Using VASP with BLYP, we calculate the maximum zone-centre phonon frequency without LO shift of 9 crystals of three elements, one at a time, looking for a value of 1009.49 cm⁻¹ within 20.00 cm⁻¹.

The table below lists the mean nearest-neighbour distance of every candidate, taken from earlier calculations.

```
candidate,structure,mean nearest-neighbour distance (Å)
V2FeMo,Heusler,2.6033
AgPN2,I-42d,1.8626
Al4SbAs3,P-43m,2.5586
Ca4Bi2O,I4/mmm,2.7570
Sc3AlN4,P4/mmm,2.1440
V2FeW,Heusler,2.6125
HfGeO4,Cmmm,1.9837
Mg3BeTe4,P-43m,2.6634
GeSiC2,R3m,1.9344
```

In earlier results for crystals of three elements, crystals with a larger mean nearest-neighbour distance have usually had a lower maximum zone-centre phonon frequency without LO shift. The search makes use of this trend.

The first candidate is Sc3AlN4, whose maximum zone-centre phonon frequency without LO shift comes out at 732.56 cm⁻¹.

This is too low, so the next candidate should have a smaller mean nearest-neighbour distance: AgPN2, with 1.8626 Å. It gives 1007.85 cm⁻¹.

That is within the tolerance, so the search ends here after two runs.